We seek the share of Si replaced by Ge at which VNi2Pd3Si3 (Amm2) has a formation energy of -0.4804 eV/atom, to within 0.0090 eV/atom. The formation energy is calculated with PBEsol using VASP. Consider only 0, 33.3, 66.7 and 100 %, since runs at any other setting are not possible here.

We begin at 66.7 % and obtain -0.4007 eV/atom.

The value is above the target, and a single point gives no direction. We therefore try 33.3 %, which gives -0.4749 eV/atom.

The value is accepted. In total, two runs were made.